The goal is to find the pressure at which the minimum direct gap of HfZn2SnO6 (R3) comes to 5.07 eV, give or take 0.03 eV. The tool for this is HSE06@PBE, run in GPAW. The atomic positions and cells come from an earlier relaxation with PBEsol. Runs were possible at a fixed set of values, namely 0, 4, 8 and 16 GPa.

At 0 GPa, the first calculation yields 4.57 eV. The first result, from an end of the range, was too low. All remaining settings lie on one side of it. The next choice is 8 GPa. That run returns 4.85 eV.

Following a straight line through the last two points leads to about 14.3 GPa. The nearest setting on offer is 16 GPa, and it yields 5.08 eV. It lies within the tolerance of the target. No further run is needed.